### Tuning the volume per atom of MgZnGa4O8 (F-43m) through the biaxial strain in the (110) plane

To find the biaxial strain in the (110) plane at which MgZnGa4O8 (F-43m) attains a volume per atom of 10.957 Å³, within 0.030 Å³, we performed a series of SevenNet-l3i5 calculations with SevenNet 0.13.0. Since runs are possible only at -2.4, -1.2, 0, +1.2 and +2.4 %, the answer is restricted to these values.

We began at +2.4 %, where the calculation yields 11.130 Å³.

It is known that stretching a crystal usually gives it more volume. As the current result was too high, this pointed to +1.2 % as the next setting, and the run there gave 10.961 Å³. This is close enough to the target of 10.957 Å³ to fall within the tolerance, which ended the search.